The share of As replaced by P is sought at which Al2InAs3 (P3m1) has a volume per atom of 22.252 Å³, to within 0.080 Å³. The volume per atom is calculated with PBEsol using GPAW. Calculations are available only at the following settings: 0, 33.3, 50, 83.3 and 100 %.

Run 1 is made at 100 % and gives 22.020 Å³. The first run used the extreme setting at one end of the available range, and its value was already too low. Only settings on one side of it could therefore raise the value, and the next run used 83.3 %, which gave 22.431 Å³. The search ends without a match. The settings 83.3 % and 100 % are adjacent, and their results bracket the target of 22.252 Å³, yet both fall outside the tolerance. The closest result, 22.431 Å³, belongs to 83.3 %. A straight line between the two results meets the target at approximately 91 %.